### Ba2ZrTiO6 (Pmm2): steering its mean nearest-neighbour distance with the biaxial strain in the (001) plane

The task is to find the biaxial strain in the (001) plane at which Ba2ZrTiO6 (Pmm2) has a mean nearest-neighbour distance of 2.1500 Å, within 0.0010 Å. Calculations with PBE, run in VASP, provide the answer. The available runs cover -2.25, -1.5, -0.75 and 0 % and nothing in between.

The search opens at 0 %, where the result is 2.1579 Å. The value so far is too high. Since stretching a crystal usually moves its atoms apart, the next setting to try is −0.75 %, which gives 2.1503 Å. This lies close enough to the target to end the search.